Here the task is to find the biaxial strain in the (010) plane that brings the volume per atom of Ni2PdPtSi4 (Pm) to 13.691 Å³, with a tolerance of 0.010 Å³. The runs are done with MACE-MPA-0 in MACE. For this question I work with the settings 0, +0.8, +1.6 and +2.4 % only, because those are the ones at which a run can be done.

The first run, at 0 %, gives 13.558 Å³.
I have a value that is too low. Because stretching a crystal usually gives it more volume, the next setting to try is +1.6 %, and it yields 13.666 Å³.
Right direction, too small a step. Moving on to +2.4 %, I find 13.720 Å³.
No available setting works here. The target of 13.691 Å³ falls between the results of the neighbours +1.6 % and +2.4 %, and neither is within the tolerance. The closest is +1.6 % at 13.666 Å³. Interpolating linearly, I would expect the target at roughly +1.97 %.

The table below lists all the runs I have just described, in the order in which I made them.

| strain (%) | volume per atom (Å³) |
|---|---|
| 0 | 13.558 |
| 1.6 | 13.666 |
| 2.4 | 13.720 |